This section seeks the strain along [010] under uniaxial stress for which Ge3SnO8 (Immm) attains a uniaxial stress of -4.2 GPa, allowing a deviation of 0.9 GPa. The uniaxial stress is calculated with PET-OMAD-S using UPET. Runs were possible at -2.4, -1.2, +1.2 and +2.4 % only, and the discussion below is confined to these settings.

At -2.4 %, the initial calculation yields a value of -9.4 GPa. At -1.2 %, the calculation gives -4.6 GPa. This setting was selected because the preceding value was too low and because more stretching needs more tensile stress. The value of -4.6 GPa obtained at -1.2 % meets the target. The search thus concludes after two runs.